This page records a search for the thickness of a film with (11-20) faces that brings the mean nearest-neighbour distance of HfTiN2 (P-6m2) to 2.07 Å (tolerance 0.01 Å), using LDA in GPAW 26.7.0. I have 4.5, 6, 7.5 and 9 Å to choose from when setting up runs, and nothing in between.

I began with 7.5 Å and got 2.05 Å. Since the result is too low and I could not yet tell which way to move, I tried 6 Å: 2.02 Å. Moving that way made it worse, so I went to the other side, to 9 Å, and got 2.07 Å. This meets the target of 2.07 Å within the tolerance, and I stopped after three runs.